I wanted to find the strain along a shortest lattice vector under uniaxial stress at which the band gap of TiBr2 (single layer) reaches 0.15 eV, within 0.01 eV, using LDA calculations in FLEUR. I took the structures from an earlier relaxation at the r2SCAN level. Calculations can be carried out at -1.2, 0, +1.2 and +2.4 % and at no other setting.

I started at 0 % and obtained 0.25 eV. With the value too high and only one run done, I chose -1.2 % as a probe. It gave 0.31 eV. From a straight line through the last two runs I expected the target near +2.0 %. The run at +2.4 %, the nearest setting, gave 0.15 eV. The result lies within the tolerance of the target, so no further runs are needed.